**On the biaxial strain in the (010) plane needed for a given volume per atom in AlIn3AsP3 (Cm)**

The question here is the biaxial strain in the (010) plane at which AlIn3AsP3 (Cm) attains a volume per atom of 25.0 Å³, within 0.1 Å³, and it is answered by calculations with PBEsol in the unnamed code. Runs could be performed at -1.2, 0, +1.2 and +2.4 % and at no other settings.

A first calculation at -1.2 % gives 24.3 Å³.

Here the value was too low, and stretching a crystal usually gives it more volume. The next setting chosen on that basis was 0 %, giving 24.6 Å³.

By a linear estimate from the last two runs, the target lies at about +1.6 %. At +1.2 %, the nearest setting available, the value is 25.0 Å³.

So +1.2 % is the answer, with a value of 25.0 Å³, found after three runs.